## Which biaxial strain in the (001) plane gives MgO (rock salt) the band gap we want?

In this exercise, we look for the biaxial strain in the (001) plane at which MgO (rock salt) has a band gap of 4.48 eV, to within 0.02 eV. The calculations use PBE in GPAW 26.7.0. In this exercise, calculations are limited to -2.4, -1.6, -0.8 and 0 %.

The first run, at 0 %, gives 4.43 eV. With -1.6 %, the next run gives 4.59 eV. This is the only direction left, because the first run used the last setting at one end of the range and its value was too low.

The linear estimate from the last two runs is about -0.50 %. Of the available settings, -0.8 % is nearest. It gives 4.51 eV. No setting reaches the target. The neighbouring settings -0.8 % and 0 % give results on either side of 4.48 eV, but neither is within the tolerance. The closest is -0.8 %, with 4.51 eV. A straight line between the two results reaches 4.48 eV at about -0.50 %.

To keep track, every run mentioned above is listed here in the order in which it was made.

| strain (%) | band gap (eV) |
|---|---|
| 0 | 4.43 |
| -1.6 | 4.59 |
| -0.8 | 4.51 |